**Screening of crystals of space group I-4 that contain sulfur for a target maximum zone-centre phonon frequency without LO shift**

The task is to find which of 9 crystals of space group I-4 that contain sulfur has a maximum zone-centre phonon frequency without LO shift of 332.32 cm⁻¹, within 8.00 cm⁻¹. Single-candidate runs with PBEsol in SIESTA are used. The mean nearest-neighbour distance of each candidate, known from earlier calculations, is listed below.

```
candidate  mean nearest-neighbour distance (Å)
TiSnS4                                  2.2971
VBS4                                    1.9828
ZnAg2SnS4                               2.4000
HfTiS4                                  2.2827
ScPS4                                   2.1457
InPS4                                   2.1405
AlPS4                                   2.1101
BiPS4                                   2.2065
NiCu2PbS4                               2.2599
```

The selection uses a trend seen in earlier results for crystals of space group I-4 that contain sulfur: a larger mean nearest-neighbour distance mostly comes with a lower maximum zone-centre phonon frequency without LO shift.

Run 1: ScPS4, maximum zone-centre phonon frequency without LO shift 539.81 cm⁻¹. The value is above the target. The next candidate, TiSnS4, has a larger mean nearest-neighbour distance (2.2971 Å) and gives 424.79 cm⁻¹. Too high. Moving to a larger mean nearest-neighbour distance, ZnAg2SnS4 (2.4000 Å) is calculated next and gives 333.40 cm⁻¹. With a deviation from 332.32 cm⁻¹ inside the tolerance, this crystal is the one sought.